The question addressed here is which of 10 crystals of space group Cmmm has a maximum zone-centre phonon frequency without LO shift of 787.04 cm⁻¹, within 20.00 cm⁻¹. The maximum zone-centre phonon frequency without LO shift is calculated for one candidate at a time with r2SCAN in VASP 6.6.1. Previous calculations have established the volume per atom of each candidate, and these values are summarized in the table.

```
candidate  volume per atom (Å³)
ZrTiO4                     11.7
Y2ScAlN4                   12.7
NbAlO4                     10.3
Al3Pd5                     14.3
TaAl                       16.5
AgW                        16.6
Al3Pt5                     14.6
VAl                        14.0
SiGeO4                      8.5
AlWS4                      19.0
```

In crystals of space group Cmmm, a larger volume per atom has usually been associated with a lower maximum zone-centre phonon frequency without LO shift. This observation, limited to crystals of space group Cmmm, guides the order in which candidates are examined.

The initial candidate, SiGeO4, gives a value of 905.99 cm⁻¹.

The value lies above the target. The next candidate is therefore ZrTiO4, with a larger volume per atom of 11.7 Å³, and its calculation yields 797.30 cm⁻¹.

The result matches the target of 787.04 cm⁻¹, so this crystal is the one sought, found after two runs.